### Which of the crystals of two elements has the elastic constant C12 I want?

Which of 10 crystals of two elements has an elastic constant C12 of 99.9 GPa, within 5.0 GPa? I calculated the elastic constant C12 with rVV10 in Quantum ESPRESSO, one candidate at a time. For each candidate, the volume per atom is known from earlier calculations. Here are the values.

| candidate | structure | volume per atom (Å³) |
|---|---|---|
| Li3Sb | Fm-3m | 17.76 |
| MoSe2 | P6_3/mmc | 21.27 |
| ZrSi | rock salt | 19.97 |
| AlRh | CsCl type | 13.81 |
| ScN | rock salt | 11.61 |
| AlN | P-6m2 | 12.94 |
| GeS2 | P4_2/nmc | 22.55 |
| ZrN | rock salt | 12.38 |
| BP | P6_3/mmc | 16.55 |
| LaMg | CsCl type | 31.04 |

To pick the next candidate, I leaned on a pattern seen in earlier results for crystals of two elements: where the volume per atom is larger, the elastic constant C12 is mostly lower.

The first candidate is MoSe2, and its elastic constant C12 comes out as 41.2 GPa. Since the value is too low, I chose BP, with a volume per atom of 16.55 Å³, which is smaller. The result is 103.2 GPa. This crystal fits the target of 99.9 GPa, and I stopped there after two runs.